Using SevenNet at the SevenNet-l3i5 level, I search 12 tin-doped crystals for a substitution energy of 1.350 eV, with a tolerance of 0.200 eV, calculating one candidate at a time.

The change in volume per atom of each candidate is known from earlier calculations and is listed in the table below.

| candidate | crystal structure | defect | change in volume (%) |
|---|---|---|---|
| WP2 | Cmc2_1 | Sn-doped, cell of 36 atoms | 1.7 |
| Al7Ga | Cmmm | Sn-doped, cell of 32 atoms | 2.1 |
| Al2CoRu | Heusler | Sn-doped, cell of 32 atoms | 1.7 |
| Sr2Ti2Sb2OF2 | I4/mmm | Sn-doped, cell of 36 atoms | 0.1 |
| GaCuS2 | I-42d | Sn-doped, cell of 32 atoms | 1.9 |
| Al2Ga4As3P3 | Pm | Sn-doped, cell of 24 atoms | 3.3 |
| TiN | rock salt | Sn-doped, cell of 32 atoms | 2.6 |
| TiNbCo4 | F-43m | Sn-doped, cell of 24 atoms | 1.3 |
| Al5GaN6 | Cm | Sn-doped, cell of 24 atoms | 4.7 |
| NbAl6Mo | P4/mmm | Sn-doped, cell of 32 atoms | 1.5 |
| AlGa2In3P6 | C2 | Sn-doped, cell of 36 atoms | 0.0 |
| Sc2AlInN4 | P2/m | Sn-doped, cell of 32 atoms | 2.3 |

I guide the selection by a trend seen in earlier results for tin-doped crystals: a larger change in volume per atom mostly comes with a higher substitution energy.

I begin with Sn-doped TiN and find a substitution energy of 6.486 eV. Too high. A crystal with a smaller change in volume per atom comes next, namely Sn-doped AlGa2In3P6 at 0.0 %, which gives 0.297 eV. Following a straight line through the last two results, the target should lie near a change in volume per atom of 0.4 %. The closest remaining candidate, Sn-doped Sr2Ti2Sb2OF2 at 0.1 %, gives 0.802 eV. The result falls short of the target. I therefore choose Sn-doped NbAl6Mo, whose change in volume per atom is larger at 1.5 %, and obtain 0.799 eV. With Sn-doped NbAl6Mo, the value moved away from the target. Evidently the change in volume per atom is not the only factor at play. Since the value is too low, the next candidate should have a larger change in volume per atom. I take Sn-doped GaCuS2 (1.9 %), which yields 1.304 eV. I therefore take this crystal as the one I was looking for, since its result meets the target within the tolerance. In total I made five runs.